The target was a Fermi velocity of 5.166 ×10⁵ m/s for MnGa (P4/mmm), with a tolerance of 0.008 ×10⁵ m/s, and the setting to find was the biaxial strain in the (001) plane. All runs used PBE in FLEUR. All structures had been relaxed with PBEsol first, and the calculations here were done on those. Runs were possible at 0, +0.5, +1 and +1.5 % and at no other settings.

I started at 0 %, which gave 5.271 ×10⁵ m/s.

The result from the first run, made at an end setting, was too high. Because no setting existed past that end, the search could only continue in one direction, and +0.5 % gave 5.216 ×10⁵ m/s.

A straight line through the last two runs reached the target at about +0.95 %. The nearest available setting was +1 %, which gave 5.163 ×10⁵ m/s.

With that run inside the tolerance, the search was complete after three runs.